Locating a given maximum instantaneous d-shell moment among crystals of two elements

The question considered is which of 9 crystals of two elements reaches a maximum instantaneous d-shell moment of 1.54 μB, with a tolerance of 0.03 μB. The maximum instantaneous d-shell moment is computed candidate by candidate, with PBEsol+DMFT in w2dynamics 1.1.5 on the bands of Quantum ESPRESSO 7.5. Prior to these calculations, all structures had been relaxed using rVV10. DMFT describes the paramagnet at 600 K. For reference, the maximum lasting d-shell moments of the candidates, taken from earlier calculations, are as follows.

\begin{tabular}{lr}
\hline
candidate & max. lasting moment of a d shell (μB) \\
\hline
MoS2 (P6\_3mc) & 0.107 \\
VS2 (P6\_3mc) & 0.428 \\
MoS3 (Cmcm) & 0.076 \\
TiS2 (Cm) & 0.033 \\
VTe2 (CdI2 type) & 1.230 \\
CrTe2 (CdI2 type) & 3.193 \\
TiTe2 (R3m) & 0.121 \\
MoSe3 (Cmcm) & 0.184 \\
VSe2 (CdI2 type) & 0.659 \\
\hline
\end{tabular}

Earlier results for crystals of two elements show that those with a larger maximum lasting d-shell moment mostly have a larger maximum instantaneous d-shell moment. This guides the choice of the next candidate. The search starts with MoSe3, which gives 1.81 μB. To bring the result down, a crystal with a smaller maximum lasting d-shell moment is chosen, namely TiS2 at 0.033 μB, and it yields 1.45 μB. Since the result is below target, TiTe2 is chosen for its larger maximum lasting d-shell moment of 0.121 μB. It gives 1.53 μB. With this result the target of 1.54 μB is met within the tolerance, and this crystal is therefore the answer.